Aim of this experiment: find the share of N replaced by P that brings the mean nearest-neighbour distance of YAl3N4 (Cm) to 2.149 Å (tolerance 0.020 Å). Method: PBE, as implemented in GPAW 26.7.0. For this question, only the settings 0, 25, 50, 75 and 100 % are open to us in the runs.

The first run, at 100 %, gives 2.424 Å. The first run used a setting at one end of the available range, and its result came out too high. Only settings on one side are left to try, so the next run uses 75 %. It gives 2.187 Å. The direction was right, but the step was too short. The next run is at 50 %, further on. It gives 2.080 Å. The target of 2.149 Å is enclosed by the results for 50 % and 75 %, two neighbouring settings, but the tolerance is met by neither. The nearer result belongs to 75 % and is 2.187 Å. If one joins the two results by a straight line, it crosses the target at about 66 %.

The table that follows records each run in turn, in the order of execution.

| share replaced (%) | mean nearest-neighbour distance (Å) |
|---|---|
| 100 | 2.424 |
| 75 | 2.187 |
| 50 | 2.080 |